At which pressure does TaN (P-62m) attain a basal-plane product of resistivity and mean free path of 34.462 ×10⁻¹⁶ Ω m², to within 0.010 ×10⁻¹⁶ Ω m²? This was determined from r2SCAN calculations performed with the unnamed plane-wave code. Calculations are available only at the following settings: 0, 3, 6 and 9 GPa.

At 0 GPa, the calculation gives 34.670 ×10⁻¹⁶ Ω m².

Since the initial calculation was performed at the extreme setting and already exceeded the target, the search could continue in one direction only. The setting 6 GPa was examined next and yielded 34.533 ×10⁻¹⁶ Ω m².

From a linear estimate based on the last two runs, the target should be reached near 9.1 GPa. The run at 9 GPa, the nearest available setting, gives 34.468 ×10⁻¹⁶ Ω m².

The result is within the tolerance, so no further runs were required.

For reference, all calculations are collected below in the sequence in which they were carried out.

```
pressure (GPa)	basal-plane product of resistivity and mean free path (×10⁻¹⁶ Ω m²)
0	34.670
6	34.533
9	34.468
```